This record follows a search for the biaxial strain in the (001) plane that brings the strain normal to the plane of CuBiTeO (P4/nmm) to -0.5 %, within 0.1 %. All runs used PET-OMat-S in UPET 0.3.1. Keep in mind that runs exist for -1, -0.5, +0.5 and +1 % only.

The search begins with a run at -0.5 %. The result is 0.4 %. We know that a crystal that is stretched in a plane usually gets thinner across it. With the value too high, the next run uses +1 % and gives -1.0 %. The last two runs, joined by a straight line, point to about +0.46 %. The nearest available setting is +0.5 %. It gives -0.5 %. Since this is within the tolerance, the search is complete.